Which of 13 films that contain magnesium has an ionisation energy of 4.9 eV, within a tolerance of 0.1 eV? To answer this, the ionisation energy is computed for each candidate in turn with LDA in SIESTA 5.4.2. The calculations rest on crystal structures obtained beforehand by relaxation with r2SCAN.

The band gaps of the candidates are known from previous calculations and are given below.

```
candidate	crystal structure	film	band gap (eV)
MgHgTe2(11-20)	R3m	4.6 Å	2.16
Mg2SeS(110)	P4/mmm	8.0 Å	2.12
MgCd4Te4S(010)	Cm	6.9 Å	1.75
MgTe(001)	rock salt	14.9 Å	0.33
MgSc2GeO6(010)	P2_1/c	10.6 Å	3.04
Mg2TaN3(010)	C2/m	9.2 Å	0.56
MgZn2Cd3O6(10-10)	P31m	10.1 Å	0.96
MgPb3S4(10-10)	R-3m	5.8 Å	0.26
Mg2Zn2CdTe5(010)	Imm2	8.9 Å	1.97
MgS2(11-20)	R-3m	21.9 Å	0.89
MgHf2O5(001)	Cmcm	10.4 Å	3.79
MgZn4S5(100)	Imm2	3.8 Å	3.34
MgZnCd3Te5(11-20)	R3m	4.5 Å	2.36
```

Among films that contain magnesium, previous calculations indicate that a larger band gap generally accompanies a higher ionisation energy. The search is directed accordingly. For MgCd4Te4S(010), the first candidate, the ionisation energy is found to be 5.7 eV. The value lies above the target. The next candidate is therefore MgPb3S4(10-10), with a smaller band gap of 0.26 eV, and its calculation yields 4.9 eV. This crystal thus satisfies the condition of the search, which ends here.